What biaxial strain in the (001) plane puts the density of Sc2SiGeO7 (Cm) at 3.84 g/cm³? Within 0.01 g/cm³ is good enough. We try settings one by one with rigid-ion Morse in LAMMPS 22 Jul 2025. Runs are possible at -1.6, -0.8, 0, +0.8 and +1.6 %. That's the full list.

The first run is at 0 %, and it gives 3.77 g/cm³. Our value is too low. Because stretching a crystal usually lowers its density, the next step is -1.6 %. It gives 3.83 g/cm³. Close enough to 3.84 g/cm³. We can stop.